**Target density for SiGe3O8 (Pmmm): a search over share of Ge replaced by Sn**

The aim is to find the share of Ge replaced by Sn at which SiGe3O8 (Pmmm) has a density of 5.8 g/cm³, to within 0.1 g/cm³. I use PBE in VASP 6.6.1. Available settings: 0, 33.3, 66.7 and 100 %. Calculations at other settings are not possible.

Run one, at 66.7 %: 6.0 g/cm³.
The value is above the target. To find the direction, I run a second point at 0 %, which gives 5.6 g/cm³.
Drawing a straight line through the last two results puts the target near 33 %. At 33.3 %, the nearest setting, I obtain 5.8 g/cm³.
It matches the target of 5.8 g/cm³ within the tolerance. Search complete.